Using revPBE in GPAW, candidates from 10 crystals that contain antimony are calculated one after another to find an effective electron mass of 0.243 mₑ, within 0.020 mₑ. The crystal structures had been relaxed with PBE before these calculations.

Earlier calculations give the band gap of each candidate, as listed below.

```
candidate           band gap (eV)
Zr2Rh2BiSb (R3m)             1.06
BiSbSe3 (Cc)                 0.74
Ga6SbAs2P3 (C2)              0.62
Na6SbPS8 (P-4)               1.84
Ga6Sb2AsP3 (C2)              0.33
Al2SbAs (Cm)                 1.10
BaSrMg4Sb4 (P-3m1)           0.95
Al4SbAs2P (P-42m)            0.68
Al4Sb2AsP (Cm)               1.01
AlB2SbP2 (P3m1)              0.64
```

For crystals that contain antimony, earlier results point to a link: a larger band gap usually comes with a larger effective electron mass. The search uses this as a guide.

The first candidate is Zr2Rh2BiSb, with an effective electron mass of 1.675 mₑ. The value lies above the target, so the search turns to a smaller band gap and takes Ga6Sb2AsP3, at 0.33 eV. This gives 0.037 mₑ. Since the result is below the target, the next candidate has a larger band gap. The choice is Ga6SbAs2P3 (0.62 eV), which gives 0.053 mₑ. Too low. Next comes BiSbSe3, whose band gap is larger, at 0.74 eV, and its result is 0.250 mₑ. That value lies close enough to 0.243 mₑ, and this crystal ends the search after four runs.